**Adjusting biaxial strain in the (001) plane to reach a set phonon-limited hole mobility at 300 K normal to the strained plane in GaAlN2 (P-4m2)**

This search looked for the biaxial strain in the (001) plane that brought the phonon-limited hole mobility at 300 K normal to the strained plane of GaAlN2 (P-4m2) to 49 cm²/(V s), with a tolerance of 1 cm²/(V s), using PBEsol in Quantum ESPRESSO 7.5. The mobility also draws on other calculations: HSE06 bands from VASP, and GGA electron–phonon couplings from Quantum ESPRESSO. The workflow allowed runs at -1, -0.5, 0, +0.5 and +1 % and at no other settings.

Starting at 0 %, the calculated value was 55 cm²/(V s). Being too high, the first result alone did not indicate which way to move. A second run at +0.5 % gave 49 cm²/(V s). This value was accepted as within the tolerance, which ended the search.